This section searches 14 crystals that contain tungsten for a formation energy of -2.1350 eV/atom, within 0.1000 eV/atom. Each candidate is calculated in turn with PBEsol in Quantum ESPRESSO. For each candidate, the mean nearest-neighbour distance is already known from previous calculations. The table collects these values.

| candidate | structure | mean nearest-neighbour distance (Å) |
|---|---|---|
| Ta3WO8 | Cmmm | 2.000 |
| HfWSn2O8 | Pmmm | 2.030 |
| W2MoO9 | P4/mmm | 1.899 |
| Re6WMo | P-6m2 | 2.724 |
| Ta2W3CN4 | Cm | 2.181 |
| W2MoSi3Ge3 | I4mm | 2.611 |
| V2W2CN3 | Pmm2 | 2.106 |
| TaW2CN2 | P3m1 | 2.176 |
| NbW2CN2 | P3m1 | 2.172 |
| ZrWN2 | R-3m | 2.192 |
| AlW3C2 | P6_3/mmc | 2.227 |
| AgW | Cmmm | 2.652 |
| WMoN2 | Imm2 | 2.161 |
| Ba2MnWO6 | Fm-3m | 2.146 |

The choice of candidates is guided by earlier results. For crystals that contain tungsten, those with a larger mean nearest-neighbour distance mostly have a higher formation energy.

The first run is for Ta2W3CN4. It gives -0.7495 eV/atom. Too high a value calls for a smaller mean nearest-neighbour distance. The next candidate is W2MoO9, at 1.899 Å. The result is -2.0818 eV/atom. The target of -2.1350 eV/atom is reached within the tolerance. This crystal is the answer, found after two runs.